## Films that contain chromium: selection by maximum atomic spin moment

Among 12 films that contain chromium, we look for one with a maximum atomic spin moment of 2.75 μB ± 0.08 μB. Candidates are calculated one by one with PBEsol in GPAW 26.7.0.

Each candidate's mean nearest-neighbour distance, as found in earlier calculations, is given in the table.

<table>
<tr><th>candidate</th><th>crystal structure</th><th>film</th><th>mean nearest-neighbour distance (Å)</th></tr>
<tr><td>CrB(001)</td><td>Cmcm</td><td>4.3 Å</td><td>1.9228</td></tr>
<tr><td>CrPtSbAs(10-10)</td><td>–</td><td>7 Å, As at the surface</td><td>2.6110</td></tr>
<tr><td>NbCrC2(001)</td><td>–</td><td>9 Å, Cr at the surface</td><td>2.0428</td></tr>
<tr><td>CrAlCo2(110)</td><td>Heusler</td><td>4.0 Å</td><td>2.2836</td></tr>
<tr><td>HfTaCrN3(010)</td><td>Imm2</td><td>4.4 Å</td><td>2.1036</td></tr>
<tr><td>KCrS2(11-20)</td><td>R-3m</td><td>5.4 Å</td><td>2.4691</td></tr>
<tr><td>Cr2AlB2(100)</td><td>Cmmm</td><td>4.4 Å</td><td>1.9971</td></tr>
<tr><td>CrSi2(0001)</td><td>P6_222</td><td>4.2 Å</td><td>2.4267</td></tr>
<tr><td>HfTiCrN3(010)</td><td>Imm2</td><td>6.5 Å</td><td>2.0764</td></tr>
<tr><td>VCrSe2(10-10)</td><td>P-3m1</td><td>6.3 Å</td><td>2.4557</td></tr>
<tr><td>CrPtTe4(10-10)</td><td>P-3m1</td><td>13.7 Å</td><td>2.6314</td></tr>
<tr><td>CrCuSe2(11-20)</td><td>R3m</td><td>5.5 Å</td><td>2.3689</td></tr>
</table>

The choice uses a trend from earlier results for films that contain chromium: where the mean nearest-neighbour distance is larger, the maximum atomic spin moment is mostly larger. Starting with CrSi2(0001), the calculation gives 1.44 μB. Too low, so next a crystal with a larger mean nearest-neighbour distance: CrPtTe4(10-10), at 2.6314 Å. It gives 2.70 μB. With this result the target 2.75 μB is met, and this crystal is the answer.